Selecting one of the crystals that contain phosphorus by its maximum atomic spin moment

Which of the 14 crystals that contain phosphorus has a maximum atomic spin moment within 0.20 μB of 6.59 μB? I calculated the candidates in turn with PBE+U, using VASP.

The volume per atom of each candidate is known from earlier calculations and is listed below.

| candidate | structure | volume per atom (Å³) |
|---|---|---|
| CsCoPO4 | P2_1 | 17.4 |
| Eu6Ag23P | Fm-3m | 22.0 |
| Ni3PO7 | R3m | 11.7 |
| KGdAsP | P2_12_12_1 | 29.0 |
| Gd2Zn2P3 | C2/m | 19.9 |
| Ni2AsP2O10 | P2_1/m | 12.2 |
| VCr2P2O8 | P2_1/c | 12.5 |
| Cs2Cr2P2O7 | Imm2 | 20.6 |
| V3WP4O20 | P2 | 12.5 |
| LiVPO5 | Aem2 | 11.4 |
| SrCr2P2O8 | P1 | 13.6 |
| Ba2EuInP3 | Pnma | 30.7 |
| Mn3CuP4O16 | Pm | 12.6 |
| Fe3NiP4O16 | Pm | 11.8 |

The choice of the next candidate is guided by earlier results for crystals that contain phosphorus, in which a larger volume per atom mostly coincided with a larger maximum atomic spin moment.

The calculation for V3WP4O20, the first candidate, gives 0.61 μB.

Since the result is below the target, I chose a crystal with a larger volume per atom, namely Ba2EuInP3 (30.7 Å³), which gave 6.73 μB.

This is the crystal in question, and the search ends after two runs.